Setting the in-plane stress of Ti3Nb2Al3 (P6_3/mcm) through the biaxial strain in the (10-10) plane

Calculations with PET-MAD-S 1.6 in UPET are used to find the biaxial strain in the (10-10) plane that brings the in-plane stress of Ti3Nb2Al3 (P6_3/mcm) to 1.6 GPa, within 0.3 GPa. Calculations are available only at the following settings: -1.5, -0.75, +0.75 and +1.5 %.

The search begins at -1.5 %, with a result of -3.3 GPa.

The value so far is too low. Since more stretching needs more tensile stress, the next run uses +0.75 %, which gives 1.5 GPa.

The target of 1.6 GPa is thus met within the tolerance, and the search stops here.